## Search over biaxial strain in the (001) plane for a prescribed strain normal to the plane in NiPt3Si3Ge (Pm)

The aim is to find the biaxial strain in the (001) plane at which the strain normal to the plane of NiPt3Si3Ge (Pm) equals 0.910 % to within 0.200 %. Calculations were performed with MACE-MPA-0 in MACE 0.3.16. Within this data set, the setting takes the values -1.6, -0.8, +0.8 and +1.6 % only.

At -1.6 %, the first calculation yields 1.810 %. Because a crystal that is stretched in a plane usually gets thinner across it and the present value is too high, setting -0.8 % was taken next. It gave 0.895 %. The result agrees with the target of 0.910 % within the tolerance, so no further runs were made. An interpolation between the runs gives about -0.813 % as the setting for exactly 0.910 %.